This section looks for the pressure at which the lattice parameter a of CdCoB2 (Amm2) is 2.9044 Å, within 0.0010 Å. All runs use LDA in CP2K. The accessible settings are limited to 0, 2.5, 5 and 7.5 GPa, and no intermediate values can be run.

At 0 GPa, the first run gives 2.9133 Å.
At this stage the value is too high. Given that pressure usually shortens the lattice parameters, 5 GPa is the setting to try next, and it gives 2.8950 Å.
A straight line through the last two runs reaches the target at about 2.4 GPa. The nearest available setting is 2.5 GPa, which gives 2.9038 Å.
Here the result falls within the tolerance, which concludes the search.